## Progress report: searching films that contain arsenic for a chosen electron affinity

The question is which of 10 films that contain arsenic has an electron affinity of 3.43 eV, within 0.04 eV. We calculate the electron affinity with HSE06@PBE in GPAW, one candidate at a time. The crystal structures were relaxed beforehand with PBEsol, a different method from the one used for these values. Previous calculations supply the band gap of each candidate. They are summarised in the following table.

| candidate | crystal structure | film | band gap (eV) |
|---|---|---|---|
| Ir2SbAsS2(001) | P2_1 | 11.8 Å | 1.01 |
| Al2GaAsP2(010) | Imm2 | 17.6 Å | 1.61 |
| GaAlAs2(11-20) | R3m | 16.0 Å | 1.54 |
| In5As2P3(110) | – | 10 Å, As at the surface | 1.53 |
| Sr3As4(010) | Fdd2 | 4.4 Å | 1.67 |
| Ga3SbAs2(100) | Imm2 | 4.1 Å | 2.00 |
| Ga5As3P2(100) | Imm2 | 7.9 Å | 1.69 |
| AlGaSbAs(11-20) | P3m1 | 6.2 Å | 0.94 |
| AlGa4InAs6(010) | Cm | 18.2 Å | 1.40 |
| Ga3As2P(010) | Imm2 | 11.8 Å | 1.58 |

Within films that contain arsenic, earlier results link a larger band gap to a smaller electron affinity in most cases. This relation shapes the choice of candidates.

Our first calculation was for AlGa4InAs6(010). Its electron affinity is 3.92 eV.

The target lies lower, so we went to a crystal with a larger band gap: Al2GaAsP2(010), at 1.61 eV, which gives 4.12 eV.

This is a step away from the target. Al2GaAsP2(010) does not follow the rule of thumb, so the band gap cannot be the whole story. Since the value is too high, we picked Ga3SbAs2(100), which has a larger band gap of 2.00 eV. The result is 3.41 eV.

The target is reached by Ga3SbAs2(100), at 3.41 eV. In total the search took three runs.